The aim is to find, among 12 crystals that contain oxygen, one with a Debye temperature of 563.1 K within 10.0 K. Candidates are calculated one by one using SevenNet-l3i5 in SevenNet. Below, the candidates are listed together with their mean atomic mass, which is known beforehand.

```
candidate     structure  mean atomic mass (u)
LuTaO4             Pnc2                  70.0
Lu3Al4InO12          R3                  47.0
Ba4CaO5            I4/m                  66.9
MgScZnAl3O8         R3m                  24.5
Zn2Al2GaInO8       C2/m                  35.5
Lu2GaInO6            R3                  63.0
Ba2AlSbO6        P4/mmm                  51.9
BaZr2PbO6          Pmm2                  62.3
Ba2ZrRuO6         Fm-3m                  56.3
Ba3Zr2HfO9         Cmmm                  61.1
NaAuO              Cmme                  78.7
HfWO4                Pc                  71.1
```

For crystals that contain oxygen, earlier calculations indicate that a lower Debye temperature mostly accompanies a higher mean atomic mass. The candidates are ranked accordingly.

For the first candidate, HfWO4, the result is 390.6 K. The result lies below the target. We therefore move to a lower mean atomic mass and try Ba2AlSbO6 (51.9 u), which gives 542.1 K. Drawing a straight line through the two most recent results points to a mean atomic mass near 49.2 u. We therefore try Lu3Al4InO12 (47.0 u) and obtain 531.3 K. Unexpectedly, Lu3Al4InO12 moves the result away from the target, indicating that more than the mean atomic mass is at work. Further candidates are therefore calculated. Since the value is too low, Zn2Al2GaInO8 is tried next because of its lower mean atomic mass of 35.5 u. Its result is 567.3 K. The value is close enough to 563.1 K, so this is the crystal required.